Question: at which biaxial strain in the (001) plane does the density of states near the Fermi level of NbVO4 (I-4m2) reach 0.50 states/eV per atom, within 0.01 states/eV per atom? Calculations with PBEsol in VASP 6.6.1 are used to find out. We can set up runs at -1, -0.5, 0, +0.5 and +1 % and at no other setting.

Run 1, at -0.5 %, yields 0.53 states/eV per atom. The value is above the target. To learn the direction, 0 % is tried next and gives 0.57 states/eV per atom. A straight line through the last two runs reaches the target at about -0.88 %. The nearest available setting is -1 %, which gives 0.50 states/eV per atom. Target reached, and the search ends after three runs.

The table gives every run from this search, in order of execution.

```json
[
  {"strain (%)": -0.5, "DOS within 0.2 eV of the Fermi level (states/eV per atom)": 0.53},
  {"strain (%)": 0, "DOS within 0.2 eV of the Fermi level (states/eV per atom)": 0.57},
  {"strain (%)": -1, "DOS within 0.2 eV of the Fermi level (states/eV per atom)": 0.50}
]
```